An in-plane stress of −6.8 GPa, within 1.0 GPa, is targeted for Hf2Nb2CrN5 (I4/mmm) by varying the biaxial strain in the (001) plane. All runs were made in UPET with PET-OMat-S. The available settings are limited to -2.4, -1.2, +1.2 and +2.4 %.

Starting at +2.4 %, the result is 10.2 GPa. The value so far is too high. Since more stretching needs more tensile stress, the next run uses +1.2 %, which gives 5.5 GPa. A straight line through the last two runs reaches the target at about −1.9 %. The nearest available setting is −2.4 %, which gives −14.1 GPa. The linear estimate based on the last two points is about −1.1 %. Since −1.2 % is the nearest setting that can be used, it was run next and yields −6.5 GPa. This falls within the tolerance, so the search is complete after four runs.

The runs are summarized in the following table, in chronological order.

| strain (%) | in-plane stress (GPa) |
|---|---|
| 2.4 | 10.2 |
| 1.2 | 5.5 |
| −2.4 | −14.1 |
| −1.2 | −6.5 |